Target maximum atomic spin moment among films that contain tellurium

Which of 9 films that contain tellurium has a maximum atomic spin moment of 4.41 μB, within 0.10 μB? Candidates are calculated one at a time with PBE in the unnamed plane-wave code. For each candidate, the density of states near the Fermi level has been calculated before. These values are summarised in the table that follows.

| candidate | crystal structure | film | DOS within 0.2 eV of the Fermi level (states/eV per atom) |
|---|---|---|---|
| CrNiTeSe(11-20) | – | 8 Å, Se at the surface | 0.7 |
| CrNiTe2(11-20) | – | 8 Å, Te at the surface | 0.8 |
| MnPtTe2(10-10) | P-3m1 | 11.1 Å | 0.5 |
| Mn3CdTe4(10-10) | P-3m1 | 11.0 Å | 0.5 |
| Mn2In4Te3Se3(110) | – | 9 Å, Mn at the surface | 0.4 |
| Cr3Te4(001) | C2/m | 6.1 Å | 0.8 |
| MnCr2Te6(001) | – | 8 Å, Cr at the surface | 0.5 |
| Ti3TeS2(10-10) | – | 8 Å, Te at the surface | 1.0 |
| VTeO(100) | Cmmm | 12.8 Å | 0.6 |

For films that contain tellurium, earlier results link the density of states near the Fermi level to the maximum atomic spin moment. Those with a higher density of states near the Fermi level mostly have a smaller maximum atomic spin moment. The search makes use of this trend.

For VTeO(100), the first candidate, the maximum atomic spin moment is 1.54 μB.

The result is below the target. A lower density of states near the Fermi level is chosen next: Mn2In4Te3Se3(110), with 0.4 states/eV per atom, which gives 4.41 μB.

This crystal is the one that was sought. Its value matches the target of 4.41 μB within the tolerance.